# CaHBr (P4/nmm): finding the biaxial strain in the (001) plane that gives the wanted minimum direct gap

The task: find the biaxial strain in the (001) plane at which CaHBr (P4/nmm) has a minimum direct gap of 4.961 eV, within 0.010 eV. We use HSE06 in Quantum ESPRESSO for each run. The structures used here come from an earlier relaxation with PBE+D3(BJ). Pick from -1, 0, +1 and +2 %. Those are the only settings we can run.

First run: at 0 %, we get 5.050 eV. That is too high. One run does not tell us which way to go, so we try a second setting, +2 %. It gives 4.881 eV. From the last two runs, a linear estimate puts the target at about +1.1 %. We take +1 %, the closest available. It gives 4.961 eV. That falls within the tolerance. We are done after three runs.